For Al2GaN3 (P3m1), we look for the biaxial strain in the (0001) plane that gives a minimum direct gap of 2.56 eV (within 0.02 eV). Calculations with PBE+D3(BJ) in GPAW 26.7.0 will tell us. Our choice is limited to 0, +1, +2 and +3 %. Any other setting is outside what we can compute.

Run one, at 0 %, gives 2.88 eV. We started at the extreme setting. The value was too high. So we can only move in one direction, and +2 % comes next. It gives 2.75 eV.

The value improved but has not reached the target. We push on to +3 %. This gives 2.55 eV. This is close enough to the target of 2.56 eV. We stop here. An interpolation between runs puts exactly 2.56 eV at roughly +2.95 %.